# The mean nearest-neighbour distance of MnTe (NiAs type) as a function of pressure

This section determines the pressure at which MnTe (NiAs type) attains a mean nearest-neighbour distance of 2.7194 Å, within 0.0060 Å, using PBEsol calculations carried out in GPAW 26.7.0. Calculations are available at 0, 2, 4 and 6 GPa and at no other settings.

Starting at 0 GPa gives a value of 2.7660 Å. So far the result is too high. It is known that pressure usually brings the atoms closer together, and this points the search toward 4 GPa. The value there is 2.6714 Å. Fitting a straight line to the last two runs gives an estimate of about 2.0 GPa for the target. With 2 GPa as the nearest available setting, the result is 2.7177 Å. With this result inside the tolerance, the search stops here, having taken three runs.